# Minimum optical phonon frequency of crystals of space group I4/mmm that contain palladium: search for a target value

Which of 10 crystals of space group I4/mmm that contain palladium has a minimum optical phonon frequency of 111.57 cm⁻¹ within 2.00 cm⁻¹? Candidates are calculated one after the other with PET-OMat-S in UPET. Values of volume per atom for each candidate, from earlier calculations, are listed below.

```
candidate,volume per atom (Å³)
LaPd2P2,17.763
CePd2P2,17.050
Al2Ni5Pd,11.909
AlCuPd2,13.932
Hf2Pd,19.552
Ni2PdPt,13.236
InCuPd2,15.680
MnFe3Pd4,14.095
Mn2CoNi12Pd,11.363
CaPd2As2,19.471
```

In earlier results for crystals of space group I4/mmm that contain palladium, volume per atom and minimum optical phonon frequency mostly change in opposite directions. Candidates are chosen accordingly. Starting with LaPd2P2, the result is 75.65 cm⁻¹. Too low. Moving to a smaller volume per atom, the next run is AlCuPd2 (volume per atom 13.932 Å³), with a result of 112.38 cm⁻¹. This meets the target of 111.57 cm⁻¹, so the search ends with this crystal after two runs.